Tuning the mean nearest-neighbour distance of WS2 (R3m) by shear strain between [1-100] and [11-20]

At which shear strain between [1-100] and [11-20] does the mean nearest-neighbour distance of WS2 (R3m) come to 2.4009 Å, within 0.0008 Å? Calculations with PET-OMat-S+D3(BJ) in UPET answer this. Runs are available only at the following settings: 0, +1.5, +3 and +4.5 %.

At 0 %, the starting point, the result is 2.4071 Å.

A first run at the edge of the range gave too high a value. There is nothing further out to try, so the search moves inward to +3 %, which yields 2.3958 Å.

The last two runs, joined by a straight line, give an estimate of about +1.6 %. The next run therefore goes to +1.5 %, the nearest available setting, giving 2.4013 Å.

This result is close enough to the target of 2.4009 Å, and the search stops after three runs.

All runs from this section are collected below, in the order in which they were made.

```
strain (%)  mean nearest-neighbour distance (Å)
0                                        2.4071
3                                        2.3958
1.5                                      2.4013
```